# CoSi2 (fluorite): finding the pressure that gives a chosen maximum zone-centre phonon frequency without LO shift

The task is to find the pressure that gives CoSi2 (fluorite) a maximum zone-centre phonon frequency without LO shift of 366.93 cm⁻¹, to within 1.00 cm⁻¹. The maximum zone-centre phonon frequency without LO shift is calculated with PET-OMat-S in UPET 0.3.1. The available runs are limited to 0, 3, 6 and 12 GPa.

The first run, at 0 GPa, gives 342.05 cm⁻¹.
The opening run sat at one end of the range of settings. Its value is too low. This leaves only the settings on one side. The search continues with 6 GPa, which yields 356.75 cm⁻¹.
The last two runs define a straight line. It meets the target at roughly 10.2 GPa, so the next run is at 12 GPa. The value is 367.49 cm⁻¹.
This value is close enough to the target of 366.93 cm⁻¹. No further run is needed.